Target for this search: a birefringence of -0.130 for Ba2CuO2F (R-3m), within 0.001, set by choosing the biaxial strain in the (0001) plane. The runs are done with r2SCAN in the unnamed plane-wave code. We can run the calculations at -1, 0, +1 and +2 %, and at no other settings.

The search begins at 0 %, which gives -0.136. Since the value is too low and a single run gives no direction, +2 % is tried next, with a result of -0.122.

Following a linear estimate from the last two results, the target lies near +0.9 %, so the next run is at +1 %. It gives -0.130. Here the result falls within the tolerance around the target -0.130, and the search ends.

In the table that follows, each run described so far is listed in the order in which it was made.

```
strain (%)  birefringence, extraordinary less ordinary index
0                                                     -0.136
2                                                     -0.122
1                                                     -0.130
```